Which pressure gives AlH3 (R-3c) the minimum direct gap we want?

The task is to find the pressure at which AlH3 (R-3c) has a minimum direct gap of 2.8 eV, within 0.1 eV, using LDA (VWN) calculations in FLEUR MaX-R8.1. These values rest on structures that had already been relaxed with a different method, PBEsol. Here the choice is restricted: a run can be set up at 0, 5, 10, 15 and 20 GPa, but nowhere else.

Starting at 0 GPa, the calculation gives 2.3 eV.

With the first run at a limit of the range and its value too low, the remaining candidates all lie on one side. Trying 5 GPa next gives 2.8 eV. Close enough: the search is complete.